Among 9 crystals that contain indium, one with an effective electron mass of 0.087 mₑ, within 0.007 mₑ, is sought. Candidates are calculated one at a time with PBEsol in VASP 6.6.1.

For each candidate the band gap is known from earlier calculations and appears in the following table.

| candidate | band gap (eV) |
|---|---|
| ScAlGaInN4 (Imma) | 1.929 |
| AlGaIn2S6 (P-6m2) | 0.348 |
| Mg3In2GeO8 (Cm) | 1.822 |
| Al2GaIn2Sb5 (Cm) | 0.344 |
| GaInB2N4 (Pm) | 0.683 |
| Ga3InP4 (P-43m) | 1.169 |
| ScAlIn2O6 (P-6m2) | 2.176 |
| Zn2AlIn3O8 (R-3m) | 1.622 |
| Al3InSb2AsP (Cm) | 0.706 |

Among crystals that contain indium, a larger band gap has mostly come with a larger effective electron mass in earlier results, which guides the selection.

For ScAlGaInN4, the first candidate, the effective electron mass comes out as 0.240 mₑ.

Since the result lies above the target, the next candidate should have a smaller band gap. The choice is GaInB2N4 (0.683 eV), giving 0.256 mₑ.

The rule of thumb fails for GaInB2N4, whose result moved away from the target, so more than the band gap is at work. The search goes on. Since the result is too high, Al2GaIn2Sb5 is taken next, with its smaller band gap of 0.344 eV. It gives 0.026 mₑ.

A straight line through the two latest results suggests a band gap near 0.434 eV. The remaining crystal closest to it is AlGaIn2S6 (0.348 eV), with a result of 0.089 mₑ.

This is the crystal in question, and no further candidates need be examined.